Question: which of these 14 crystals that contain lutetium reaches a shear modulus of 53.9 GPa, within 2.0 GPa? We answer it with SevenNet-0 in SevenNet 0.13.0, one candidate per run. Earlier calculations give the volume per atom of each candidate. The table lists them.

```
candidate            volume per atom (Å³)
LuGaIn2 (P4/mmm)                     22.7
Lu3ScAl2Ga2O12 (R3)                  10.9
LaLuYAlO6 (R3)                       13.6
La2LuY3O9 (Cm)                       14.8
LuScAlInO6 (R3)                      12.8
LuScNb2O8 (P2)                       12.4
LuAl3O6 (R3)                          9.7
LuGaO3 (R-3)                         11.8
LuYAl2O6 (P-3m1)                     11.7
Lu2NbVO8 (I-4)                       11.9
LuSc2AlO6 (R3)                       11.5
LaLuTa2O8 (P-1)                      13.0
LuScSi2O7 (C2/c)                     12.3
Ca2LuRuO6 (C2/m)                     12.9
```

Among crystals that contain lutetium, the shear modulus is mostly lower where the volume per atom is larger. This is known from earlier results. We choose candidates with it in mind.

1. For LuGaO3, the first candidate, the shear modulus is 63.1 GPa.
2. The value is above the target. So the next crystal should have a larger volume per atom. LaLuTa2O8 has 13.0 Å³, and it gives 55.1 GPa.

This value is close enough to 53.9 GPa. We have found our crystal.